We asked at which strain along [1-100] under uniaxial stress the transverse strain of Ti (P6/mmm) reaches 0.12 %, to within 0.02 %, and answered this with r2SCAN calculations in the unnamed plane-wave code. Runs could be performed only at -1, -0.5, +0.5 and +1 %.

We started at +0.5 %, which gives −0.12 %. At this point the value is too low. It is known that a crystal that is stretched in one direction usually shrinks across it. Following this, we chose −0.5 %, which gives 0.12 %. That result lies within the tolerance, so the search stops after two runs.